Matching the transverse strain of HfCo6Ge6 (P6/mmm) to a target by changing the strain along [11-20] under uniaxial stress

At which strain along [11-20] under uniaxial stress does the transverse strain of HfCo6Ge6 (P6/mmm) reach 0.23 %, within 0.05 %? We answer this with PET-OMat-S calculations in UPET 0.3.1. Runs are possible only at -2, -1, +1 and +2 %.

The first run, at +1 %, gives −0.22 %. The current result is too low. It is known that a crystal that is stretched in one direction usually shrinks across it. This points to −2 %, which gives 0.47 %. A straight line through the last two runs reaches the target at about −1.0 %. The nearest available setting is −1 %. It gives 0.23 %. This value is within the tolerance of the target. The search took three runs in total.

The following table gives every run in sequence.

| strain (%) | transverse strain (%) |
|---|---|
| 1 | −0.22 |
| −2 | 0.47 |
| −1 | 0.23 |